The target is a formation energy of -1.085 eV/atom, with a tolerance of 0.100 eV/atom. We compute candidates from 13 crystals that contain calcium one after the other, using r2SCAN+D3(BJ) in the unnamed plane-wave code.

Each candidate comes with a known mean atomic mass, as listed here:

| candidate | mean atomic mass (u) |
|---|---|
| CaBiAsO6 (P312) | 47 |
| CaOs4Sb12 (Im-3) | 133 |
| Ca2TaInO6 (P4/mmm) | 47 |
| Ca6GaN5 (P6_3/mcm) | 32 |
| Ca3Ag3SbP2 (P-62m) | 70 |
| Ca2AlAgS4 (I-42m) | 43 |
| Ca2TiSiO6 (Fm-3m) | 25 |
| CaCuAuSn2 (P2/m) | 108 |
| BaSrCa2Nb2O9 (P-3m1) | 42 |
| Ca2ZrTiO6 (I4/m) | 32 |
| BaCaZr2O6 (P4/mmm) | 46 |
| Ca3Ag3AsP2 (P-62m) | 65 |
| Ca2SiGeN4 (I-4) | 30 |

Earlier results indicate that, among crystals that contain calcium, the formation energy is mostly higher when the mean atomic mass is higher. We let this guide the search.

The search opens with Ca2SiGeN4. Its formation energy is -1.187 eV/atom. To raise the result, we pick Ca6GaN5, whose mean atomic mass is higher at 32 u. The calculation gives -1.039 eV/atom. The value meets the target of -1.085 eV/atom within the tolerance, so this crystal is the one we want.